This search covers 9 crystals of space group P4_2/mmc that contain oxygen. The aim is a band gap of 1.90 eV, with a tolerance of 0.10 eV, and the band gap is computed with r2SCAN in VASP for one candidate at a time. Below are the values of formation energy for all candidates, as obtained in earlier calculations.

```
candidate   formation energy (eV/atom)
BaNaHfBiO6                      -2.482
PtO                             -0.409
KSrZrNbO6                       -3.228
BaNaZrBiO6                      -2.441
BaSrZrSnO6                      -3.082
LaTiAlPbO6                      -3.093
CuO                             -0.740
BaSrZrTiO6                      -3.548
LaNbAlPbO6                      -2.846
```

Within crystals of space group P4_2/mmc that contain oxygen, earlier results link a higher formation energy to a smaller band gap in most cases. This relation shapes the choice of candidates.

A first run for PtO yields 0.00 eV. This falls short of the target. A candidate with a lower formation energy is needed, and BaNaZrBiO6, with a formation energy of -2.441 eV/atom, gives 1.85 eV. With this value inside the tolerance, the search is complete and this crystal is the answer.